Pressure as a means of fixing the c-axis Drude plasma energy of CaCuO2 (P4/mmm)

This experiment determines, with r2SCAN in the unnamed code, the pressure at which CaCuO2 (P4/mmm) has a c-axis Drude plasma energy within 0.010 eV of 0.783 eV. The protocol allows calculations at 0, 5, 10 and 20 GPa and at no intermediate or further settings.

At 10 GPa the first result is 0.685 eV. With the result below the target and only one point available, a probe at 0 GPa follows and yields 0.581 eV.

Drawing a straight line through the two latest results puts the target near 19.4 GPa, so the next run is at 20 GPa. It gives 0.786 eV. With this result inside the tolerance, the search is concluded.